Candidates: 14 crystals that contain carbon. The minimum direct gap of each is calculated in turn with TPSS in Quantum ESPRESSO until one reaches 1.4 eV within 0.2 eV. The crystal structures were relaxed beforehand with a different method, r2SCAN.

For guidance, the already known mean atomic mass of the candidates is tabulated below.

| candidate | mean atomic mass (u) |
|---|---|
| Be2C (antifluorite) | 10.01 |
| KZnCO3F (P-6m2) | 26.21 |
| CuCSN (P6_3mc) | 30.41 |
| MgCN2 (R-3m) | 16.08 |
| Na2CO3 (C2/m) | 17.66 |
| TiSiC2 (P3m1) | 24.99 |
| SiC (P3m1) | 20.05 |
| CuCN (P6mm) | 29.85 |
| SiC (zinc blende) | 20.05 |
| SiC (P6_3mc) | 20.05 |
| RbZnCO3F (P-6m2) | 32.84 |
| ZrSiC2 (P6_3mc) | 35.83 |
| MgAl2C2 (P-3m1) | 20.46 |
| HfC (zinc blende) | 95.25 |

Guide for crystals that contain carbon: a higher mean atomic mass mostly means a smaller minimum direct gap, according to earlier results.

1. First run: KZnCO3F, giving 1.8 eV.
2. The last value is too high. Moving to a higher mean atomic mass, the next candidate is CuCSN, with 30.41 u. It gives 2.6 eV.
3. The result for CuCSN moved away from the target, contrary to the rule of thumb. The mean atomic mass is therefore not the only factor. The search continues. To bring the value down, a crystal with a higher mean atomic mass is taken: RbZnCO3F, at 32.84 u. Its result is 1.4 eV.

The target of 1.4 eV is met by this crystal, and the search stops here.